**Value of the share of Mo replaced by Al for a chosen density of states near the Fermi level in WMoN2 (Cm)**

Calculations with PBE in the unnamed code are used to find the share of Mo replaced by Al that brings the density of states near the Fermi level of WMoN2 (Cm) to 0.19 states/eV per atom, within 0.01 states/eV per atom. Calculations are available only at the following settings: 0, 33.3, 66.7 and 100 %.

A first run is made at 0 %. It gives 0.46 states/eV per atom.

Because the first setting lay at the limit of the range and the value came out too high, only one side is left to search. The run at 33.3 % gives 0.32 states/eV per atom.

Drawing a straight line through the last two results puts the target near 64 %. At 66.7 %, the nearest setting, the value is 0.27 states/eV per atom.

Moving further in the same direction, the run at 100 % gives 0.20 states/eV per atom.

With this value inside the tolerance, the search is complete after four runs.